At which strain along [110] under uniaxial stress does the band gap of BaSnF4 (P4/nmm) come to 3.424 eV, within 0.010 eV? Calculations with PBE+D3(BJ) in CP2K are used to answer this. No runs can be made at settings other than 0, +1, +2 and +3 %.

A first run at +3 % yields 3.396 eV.

Starting from an extreme setting gave a value that is too low. That leaves settings on one side only, and the next run, with +1 %, gives 3.518 eV.

Runs at +1 % and +3 % lie on either side of the target, so +2 % is tried in between, giving 3.458 eV.

The results for +2 % and +3 % enclose 3.424 eV, yet both fall outside the tolerance, and these two settings are neighbours. The best available result is therefore 3.396 eV, from +3 %. On a straight line between the two, the target is reached at about +2.5 %.